A search by minimum direct gap among crystals that contain lead

Search among 11 crystals that contain lead for a minimum direct gap of 0.8 eV, within 0.1 eV. Each minimum direct gap is calculated separately, with HSE06@PBE in GPAW 26.7.0. The crystal structures were relaxed beforehand with a different method, r2SCAN. The mean atomic mass of each candidate is already known:

| candidate | mean atomic mass (u) |
|---|---|
| TaInPb2O6 (I4/m) | 81 |
| BaHf2PbO6 (I4mm) | 80 |
| ZnPbSeS (P6_3mc) | 96 |
| Pb5SeS4 (C2/m) | 124 |
| ZnCd3PbTe4Se (C222) | 120 |
| Cs2Pb2Br3Cl3 (Pmm2) | 103 |
| Si7PbC8 (Pm) | 31 |
| CsPbI2Br (P4/mmm) | 135 |
| CsPbICl2 (P4/mmm) | 108 |
| LaTaPb2O6 (C2/m) | 83 |
| ZnGePbSe4 (I-4) | 94 |

For crystals that contain lead, a higher mean atomic mass mostly goes with a smaller minimum direct gap. We use this to pick the next candidate.

First candidate: CsPbICl2, giving 2.1 eV. Since the result is too high, the next candidate has a higher mean atomic mass. This is Pb5SeS4, with 124 u. Its result: 0.8 eV. The result is within the tolerance. The search ends with this crystal.